**Adjusting biaxial strain in the (100) plane to reach a target band gap for Na6IBrO2 (P4/mmm)**

The task is to find the biaxial strain in the (100) plane at which Na6IBrO2 (P4/mmm) has a band gap of 2.47 eV, to within 0.01 eV. I use rSCAN in VASP 6.6.1 for the runs. I took the structures from an earlier relaxation with PBE. Runs are possible at -0.5, 0, +0.5 and +1 %, and at no settings outside this list.

The run at +1 % comes first and gives 2.39 eV. Because the first run, at the end of the range, gave a value that was too low, I could only move in one direction. I chose 0 % and obtained 2.45 eV. From the last two runs, a linear estimate gives roughly -0.33 %. I use -0.5 %, as close as the settings allow, and get 2.47 eV. The search is complete after three runs, as the result falls within the tolerance.